We searched among 8 crystals of space group Cm that contain nitrogen for one with a band gap of 1.15 eV, within 0.05 eV, calculating the band gap with PBEsol in CP2K 2026.2 for one candidate at a time. Each candidate's mean atomic mass was known beforehand and is given in the table below.

| candidate | mean atomic mass (u) |
|---|---|
| Al3Ga2InN6 | 34.9 |
| AlIn2BN4 | 40.4 |
| Hf8C3N3 | 107.6 |
| Y3Sc2BN6 | 37.6 |
| Y3Sc2GaN6 | 42.5 |
| Y3Sc2AlN6 | 39.0 |
| Ga5InN6 | 45.6 |
| TaWN2 | 98.2 |

For crystals of space group Cm that contain nitrogen, a higher mean atomic mass has mostly been found alongside a smaller band gap in earlier results, which informed the order in which candidates were examined.

The first candidate, Hf8C3N3, gives a band gap of 0.00 eV.

This is below the target, so we turned to a crystal with a lower mean atomic mass, namely Ga5InN6 (45.6 u), which gives 1.18 eV.

This candidate is accordingly the crystal in question, which brought the search to an end.